Finding the biaxial strain in its plane that gives TaNbPdS6 (single layer) a chosen mean nearest-neighbour distance

The mean nearest-neighbour distance of TaNbPdS6 (single layer) depends on the biaxial strain in its plane. We look for the biaxial strain in its plane that gives 2.4063 Å, within 0.0010 Å. For this we run PBEsol calculations in GPAW. Settings in between cannot be run. The allowed settings are 0, +1, +2 and +3 %.

The first setting tried is 0 %. It yields 2.3931 Å. The last result was too low. The next step follows from the fact that stretching a crystal usually moves its atoms apart. We therefore try +2 %. The run gives 2.4037 Å. The direction was right, but the step was too small. The next run is at +3 %. The result is 2.4100 Å. The target, 2.4063 Å, falls between the results for +2 % and +3 %. No setting lies between these two. Neither result is close enough. The best available is +2 %, which gives 2.4037 Å. Linear interpolation puts the target at about +2.4 %.